**Finding the biaxial strain in the (100) plane that gives Sr2SnO4 (I4/mmm) its target strain normal to the plane**

The question for Sr2SnO4 (I4/mmm) is at which biaxial strain in the (100) plane its strain normal to the plane reaches -1.0 %, within 0.1 %. We answer it with rigid-ion Morse calculations in LAMMPS 22 Jul 2025. Keep in mind that the calculations can only be done at -2, -1, +1 and +2 %.

First up is -2 %, giving 1.2 %. So far the result is too high. We know that a crystal that is stretched in a plane usually gets thinner across it, so that points to +1 % as the next setting. It gives -0.5 %. From the last two runs, a linear estimate lands at about +1.9 %. The closest setting we can use is +2 %. Result: -1.0 %. That result is within the tolerance, which wraps up the search after three runs.